Calculations with rSCAN in GPAW were run one candidate at a time to find which of 13 crystals that contain barium gives a density of states near the Fermi level of 0.92 states/eV per atom within 0.04 states/eV per atom. The geometries used were taken from prior relaxations with PBEsol. The candidates and their known mean atomic mass were as follows.

```
candidate   structure  mean atomic mass (u)
BaGe             Cmcm                   105
BaIr2P2        I4/mmm                   117
BaLu2Hf         P-6m2                   166
BaLu2Ti         P-6m2                   134
BaLu2Ta         P-6m2                   167
Ba3Sr           Fm-3m                   125
BaBi3      Cu3Au type                   191
BaLu2Zr         P-6m2                   145
BaSn             Cmcm                   128
BaLi2Ga2       I4/mmm                    58
BaPb             Cmcm                   172
BaSrSi4          P2/m                    56
BaSi             Cmcm                    83
```

Earlier results for crystals that contain barium showed that those with a higher mean atomic mass mostly had a higher density of states near the Fermi level. This trend was used to choose the next candidate. Run one was done for BaLi2Ga2 and gave 0.34 states/eV per atom. The value was below the target. BaIr2P2 followed, with a higher mean atomic mass of 117 u, and yielded 0.48 states/eV per atom. Too low. The next candidate, BaLu2Hf, had a higher mean atomic mass (166 u) and gave 0.93 states/eV per atom. This crystal satisfied the criterion, and the search was closed.